### Which of the crystals that contain potassium has the target Debye temperature?

Which of 10 crystals that contain potassium has a Debye temperature of 336.23 K, within 10.00 K? We calculate the Debye temperature one candidate at a time with PBEsol in VASP.

Earlier calculations give the volume per atom of each candidate, listed below.

| candidate | structure | volume per atom (Å³) |
|---|---|---|
| Rb2KNaS6 | Cm | 26.3 |
| K2AgAs | Cmcm | 29.0 |
| KHCl2 | I4/mcm | 23.1 |
| K2PtIBr3 | Amm2 | 34.8 |
| K4Mg4Sb3As | I4mm | 30.2 |
| K2AuBi | Cmcm | 34.3 |
| KZnF3 | cubic perovskite | 13.4 |
| KMgP | P4/nmm | 24.5 |
| KMgBi | P4/nmm | 33.0 |
| KRh2P2 | I4/mmm | 19.4 |

Past results for crystals that contain potassium point the way: a larger volume per atom has mostly come with a lower Debye temperature, and the choice follows from that. The first candidate is KMgBi, and its Debye temperature comes out as 177.09 K. Below the target. KHCl2 has a smaller volume per atom, 23.1 Å³, and gives 240.81 K. That is too low, so a crystal with a smaller volume per atom is next: KRh2P2, whose volume per atom is 19.4 Å³. It gives 330.92 K. So this is the one, and no further candidates need checking.